Screening films that contain antimony for a chosen value of work function

Which of these 10 films that contain antimony has a work function of 4.458 eV, within 0.030 eV? I answered this with PBE calculations in Quantum ESPRESSO, one candidate after another. For reference, here is the mean nearest-neighbour distance of every candidate from earlier calculations.

| candidate | crystal structure | film | mean nearest-neighbour distance (Å) |
|---|---|---|---|
| PdPtSbI(11-20) | P3m1 | 4.2 Å | 2.670 |
| Cu3Au3Pb2Sb4(10-10) | – | 11 Å, Pb at the surface | 2.699 |
| LaPd2Sb2(100) | P4/nmm | 9.4 Å | 2.758 |
| Cr2SbAs(010) | – | 7 Å, Sb at the surface | 2.518 |
| In2Cu3Au3Sb4(10-10) | – | 11 Å, In at the surface | 2.696 |
| La2Sb(100) | I4/mmm | 7.0 Å | 3.310 |
| TiGaSb(100) | Fdd2 | 5.3 Å | 2.635 |
| TiFeSb4(100) | I422 | 13.3 Å | 2.750 |
| CaSb2(010) | P2_1/m | 10.7 Å | 3.035 |
| LaSb(001) | rock salt | 13.1 Å | 3.231 |

For films that contain antimony, earlier results suggest that the work function is mostly smaller when the mean nearest-neighbour distance is larger. I pick the next candidate with this in mind. I start with Cu3Au3Pb2Sb4(10-10), which gives 3.829 eV. Too low, so I move to a smaller mean nearest-neighbour distance and pick Cr2SbAs(010) (2.518 Å). The result is 4.777 eV. The last two results define a straight line that reaches the target at a mean nearest-neighbour distance of about 2.579 Å. Of the candidates not yet calculated, TiGaSb(100) (2.635 Å) is closest, and its result is 4.366 eV. I am closing this search without a match. From the results so far and the rule that guided the search, the crystal I am looking for should have a mean nearest-neighbour distance between 2.518 Å and 2.635 Å, but none of the untried candidates falls in that range. The closest result was that of TiGaSb(100), at 4.366 eV.